Here we search 10 crystals that contain molybdenum for one with a formation energy of -0.51 eV/atom, with a tolerance of 0.03 eV/atom. Each step is an optB88-vdW calculation in VASP 6.6.1 for a single candidate.

Each candidate's mean atomic mass is known in advance and appears in the table.

```
candidate         mean atomic mass (u)
ZrMo3N4 (P-6m2)                   54.4
LaMo2B2 (I4/mmm)                  70.5
MoGe (P2_13)                      84.3
VMoN2 (P-6m2)                     43.7
Mo3B2C (Amm2)                     53.6
NbMoB4 (Immm)                     38.7
W3Mo5 (Im-3m)                    128.9
RuMoGe2 (P2_1)                    85.6
WMoN2 (P3m1)                      77.0
WMo (CsCl type)                  139.9
```

Earlier results tell us something helpful about crystals that contain molybdenum: those with a higher mean atomic mass mostly have a higher formation energy. We let this guide the search. Starting with ZrMo3N4, we get a formation energy of -0.71 eV/atom. Since the value falls short, we look for a higher mean atomic mass. WMoN2 has 77.0 u, and its result is -0.49 eV/atom. This is within the tolerance of the target, so this crystal is the one we were looking for.